# Matching a desired band gap across crystals that contain lanthanum

The aim was to identify, among 15 crystals that contain lanthanum, a crystal whose band gap is 2.1 eV to within 0.2 eV, with each candidate calculated in turn by HSE06 in the unnamed code.

Table entries below give the volume per atom of each candidate as known from earlier calculations.

| candidate | structure | volume per atom (Å³) |
|---|---|---|
| LaZnPO | P4/nmm | 18.20 |
| LaSi2 | I4_1/amd | 21.65 |
| LaYO3 | C2/m | 14.99 |
| LaNbO4 | I4_1/a | 14.10 |
| La2YO2 | I4/mmm | 29.37 |
| La2PO2 | I4/mmm | 20.82 |
| Ba2LaRuO6 | P-1 | 15.52 |
| La2MnZnO6 | R-3 | 11.75 |
| LaZnAuSb2 | P3m1 | 27.92 |
| LaNbS4 | C2/c | 23.39 |
| La2CuPd | P4/mmm | 24.91 |
| LaGe2 | I4_1/amd | 23.95 |
| La3GaO | Pm-3m | 25.04 |
| LaYGa2O6 | R32 | 11.36 |
| La3YO | Pm-3m | 28.06 |

Since earlier results for crystals that contain lanthanum show that a larger volume per atom mostly goes with a smaller band gap, the candidates are chosen with this in mind.

1. For the first candidate, La3GaO, the calculation gives 0.0 eV.
2. Since the result falls short of the target, we moved to a smaller volume per atom and calculated LaZnPO (18.20 Å³), obtaining 1.5 eV.
3. On a linear estimate, the target should be met at a volume per atom near 15.46 Å³. Ba2LaRuO6, with a volume per atom of 15.52 Å³, is the nearest of the remaining crystals and gives 2.2 eV.

This matches the target of 2.1 eV within the tolerance, so this crystal is the one in question.